For 10 crystals that contain calcium, the band gap is calculated successively with LDA in ABINIT until one is found with a value of 1.95 eV, within 0.10 eV. The calculations rest on crystal structures obtained beforehand by relaxation with r2SCAN.

Each candidate's mean atomic mass has been determined previously and is shown below.

| candidate | structure | mean atomic mass (u) |
|---|---|---|
| CaWSe4 | I4_1/a | 89.97 |
| CaMgSnPBr3 | Pmmm | 64.83 |
| CaWO3 | cubic perovskite | 54.38 |
| Ca4As2O | I4/mmm | 46.59 |
| BaCaTi2O6 | P4mm | 36.91 |
| CaSiAsP | I2_12_12_1 | 43.51 |
| CaAgAs | P-62m | 74.29 |
| CaWO4 | I4_1/a | 47.99 |
| Ca2AuP | Heusler | 77.03 |
| CaNbVO6 | P-1 | 31.10 |

For crystals that contain calcium, the band gap has been found in most cases to decrease as the mean atomic mass increases, which informs the selection of the next candidate.

Starting with CaSiAsP, the calculated band gap amounts to 1.01 eV. This result is too low, so a crystal with a lower mean atomic mass is taken next: CaNbVO6, whose mean atomic mass is 31.10 u. It gives 2.69 eV. The last two results, taken along a straight line, suggest a mean atomic mass near 36.57 u. Among those not yet calculated, BaCaTi2O6 comes closest at 36.91 u. Its result is 1.72 eV. Taken together with the guiding rule, the results place the mean atomic mass of the desired crystal between 31.10 u and 36.91 u, in keeping with the target of 1.95 eV. No candidate yet to be examined has a mean atomic mass in this range, and the search therefore concluded without a result. Of the crystals computed, BaCaTi2O6 came closest, with 1.72 eV.